One of 11 crystals of two elements is wanted whose maximum zone-centre phonon frequency without LO shift is 194 cm⁻¹ within 20 cm⁻¹. The maximum zone-centre phonon frequency without LO shift comes from HSE06 runs in the unnamed code, one crystal per run. Already available for every candidate is its mean atomic mass:

\begin{tabular}{lrr}
\hline
candidate & structure & mean atomic mass (u) \\
\hline
Al5Ag & C2/m & 40.46 \\
Al5Cu & C2/m & 33.08 \\
In2Pd & antifluorite & 112.02 \\
WMo3 & Immm & 117.92 \\
Sc2Se3 & C2/m & 65.37 \\
TiO2 & rutile & 26.62 \\
Au2Pt & Immm & 196.34 \\
Al3Pt & Cu3Au type & 69.01 \\
VPt & CsCl type & 123.01 \\
MoO2 & P4\_2/mnm & 42.65 \\
NiGe & Pnma & 65.66 \\
\hline
\end{tabular}

Guide for the choice: in earlier results for crystals of two elements, the maximum zone-centre phonon frequency without LO shift was mostly lower where the mean atomic mass was higher. We start with Al3Pt and obtain 347 cm⁻¹. The result is above the target. We move to a higher mean atomic mass and take WMo3 (117.92 u), which gives 280 cm⁻¹. The linear estimate is a mean atomic mass of about 180.70 u. Of the remaining candidates, Au2Pt comes closest with 196.34 u, and it gives 137 cm⁻¹. The result is below the target. We move to a lower mean atomic mass and take VPt (123.01 u), which gives 158 cm⁻¹. The search stops here. To reach the target of 194 cm⁻¹, the crystal should have a mean atomic mass between 117.92 u and 123.01 u. No untried candidate lies in this window. The nearest value came from VPt: 158 cm⁻¹.